### Finding a crystal with a set work function among films that contain tin

Which of these 10 films that contain tin has a work function of 5.941 eV, to within 0.040 eV? We work through them one at a time with PBEsol in Quantum ESPRESSO 7.5.

For each candidate, the mean nearest-neighbour distance is known from earlier calculations and is given in the following table.

```
candidate          crystal structure   film  mean nearest-neighbour distance (Å)
LaSn2(100)                      Cmmm  6.8 Å                               3.2170
CuAgAuSn(11-20)                 P3m1  8.4 Å                               2.5670
SnPb4Te3S2(11-20)               R-3m  6.6 Å                               2.8712
SrScSi2Sn2(010)                 Amm2  8.5 Å                               2.8313
HfSn(001)                      P2_13  8.4 Å                               2.9012
Cu2PdSn(010)                  P2_1/m  4.4 Å                               2.5872
Nb2CoCuSn2(11-20)               P3m1  6.5 Å                               2.5565
Cu3Sn(0001)                 P6_3/mmc  4.2 Å                               2.5806
Sn3N4(10-10)                  P6_3/m  7.6 Å                               2.0146
CuAg2Sn(010)                  P2_1/m  6.8 Å                               2.7302
```

To pick candidates we lean on earlier results for films that contain tin: those with a larger mean nearest-neighbour distance mostly have a smaller work function.

We start with Cu3Sn(0001), which gives 4.495 eV. The result is below the target. We move to a smaller mean nearest-neighbour distance and pick Sn3N4(10-10) (2.0146 Å), which gives 5.935 eV. The result lies within the tolerance, so this crystal is the one we wanted.